The aim here is to find the thickness of a film with (11-20) faces at which the band gap of Zn2Cd2SeS3 (R3m) reaches 2.28 eV, within 0.02 eV. Calculations with r2SCAN+D4 in the unnamed code provide the answer. Runs are available at 4, 6, 8 and 10 Å and at no other settings.

The search begins at 8 Å, where the result is 2.25 eV.

The result lies below the target. To find out which way to go, a second run is made at 6 Å, and it gives 2.29 eV.

This result is close enough to the target of 2.28 eV, and the search stops.